We search among 8 films with (11-20) faces that contain arsenic for one with an electron affinity of 3.99 eV within 0.02 eV, computing one candidate after the other with WC in SIESTA. The structures come from a prior relaxation with PBE. Earlier calculations supply the band gap for all candidates. We list them in the table below.

| candidate | crystal structure | film | band gap (eV) |
|---|---|---|---|
| Ga2AsP(11-20) | R3m | 8.0 Å | 1.2 |
| AlInBAs3(11-20) | P3m1 | 3.9 Å | 1.5 |
| GaAlAs2(11-20) | R3m | 8.1 Å | 1.1 |
| AlBSbAs(11-20) | R3m | 7.8 Å | 0.3 |
| Al2In3As2P3(11-20) | R3m | 8.3 Å | 1.3 |
| Ga2InAs3(11-20) | P3m1 | 4.2 Å | 1.6 |
| ZnGeAsP(11-20) | R3m | 4.0 Å | 1.1 |
| AgBiAsI(11-20) | P3m1 | 4.3 Å | 1.2 |

To choose candidates, we use a trend from earlier results: among films with (11-20) faces that contain arsenic, a larger band gap mostly comes with a smaller electron affinity.

First we compute AlInBAs3(11-20) and find an electron affinity of 3.87 eV.

That is too low, so we take a crystal with a smaller band gap: Al2In3As2P3(11-20), with 1.3 eV. It gives 3.88 eV.

We need a smaller band gap and take GaAlAs2(11-20), with 1.1 eV. It returns 3.99 eV.

That matches the target 3.99 eV within the tolerance, and the search stops at this crystal after three runs.